The ionisation energy of films with (110) faces: a search for a target value

There are 14 films with (110) faces to choose from. The aim is an ionisation energy of 6.3 eV, within 0.1 eV. Candidates are calculated one after the other with PBEsol in VASP 6.6.1. A prior relaxation with PBE provided the crystal structures. The band gap of each candidate is known from earlier calculations. The values are listed below.

| candidate | crystal structure | film | band gap (eV) |
|---|---|---|---|
| AlHO2(110) | Pnma | 4.1 Å | 3.92 |
| AlP(110) | zinc blende | 15.6 Å | 1.16 |
| GeSe2(110) | I-42d | 10.7 Å | 1.39 |
| GaAs(110) | zinc blende | 22.4 Å | 0.50 |
| YSc2InN4(110) | – | 10 Å, In at the surface | 0.37 |
| NbBO4(110) | I4_1/amd | 4.4 Å | 2.38 |
| YSc2GaN4(110) | – | 10 Å, Ga at the surface | 0.24 |
| ZnTe(110) | zinc blende | 19.7 Å | 1.33 |
| Na5La3Lu2O10(110) | – | 8 Å, Lu at the surface | 2.10 |
| Ga2BiSb(110) | I-42d | 8.9 Å | 0.26 |
| NbNO(110) | I4_1md | 8.4 Å | 1.71 |
| CsAu(110) | CsCl type | 15.5 Å | 1.24 |
| Sn4PbTe5(110) | I4/mmm | 9.7 Å | 0.40 |
| BiVO4(110) | I4_1/amd | 10.5 Å | 2.48 |

Earlier results for films with (110) faces show a pattern. Those with a larger band gap mostly have a higher ionisation energy. This guides the choice of candidates.

First, AlP(110) is calculated. Its ionisation energy is 5.7 eV. Too low. We move to a larger band gap and select NbNO(110), with 1.71 eV. There the value is 6.3 eV. The result matches the target of 6.3 eV. This crystal is the one sought.